# Matching a target ionisation energy within films that contain zinc

This search covers 10 films that contain zinc. The target ionisation energy is 4.701 eV, within 0.060 eV. Candidates are calculated one after the other with WC in GPAW. The structures used here come from a relaxation with r2SCAN. That step came first. Known values of band gap from earlier calculations are given in the table for each candidate.

\begin{tabular}{lrrr}
\hline
candidate & crystal structure & film & band gap (eV) \\
\hline
LuZnCuAs2(11-20) & P3m1 & 8.1 Å & 0.547 \\
Zn4TeSe2S(100) & I-42m & 11.4 Å & 0.732 \\
MgZnO2(010) & Pmc2\_1 & 16.8 Å & 1.665 \\
ZnCdSe2(11-20) & R3m & 8.3 Å & 1.583 \\
HgZnTe2(11-20) & R3m & 11.1 Å & 0.895 \\
ZnPbS2(11-20) & R3m & 7.8 Å & 1.667 \\
ZnHgSeS(11-20) & P3m1 & 8.1 Å & 1.396 \\
CaZn2P2(11-20) & P-3m1 & 6.0 Å & 0.793 \\
ZnCd2SeS2(100) & I-4m2 & 8.1 Å & 1.471 \\
ZnCdTeSe(11-20) & R3m & 6.4 Å & 1.512 \\
\hline
\end{tabular}

Earlier results for films that contain zinc show a trend. Those with a larger band gap mostly have a higher ionisation energy. This guides the choice of candidates.

Run 1 is for ZnCdTeSe(11-20). It gives 5.461 eV.

The last result is too high, so the search moves to a smaller band gap. HgZnTe2(11-20) (0.895 eV) gives 5.020 eV.

The result is too high. Next is a crystal with a smaller band gap: Zn4TeSe2S(100), with 0.732 eV. It gives 4.681 eV.

This crystal is the one sought. The search ends.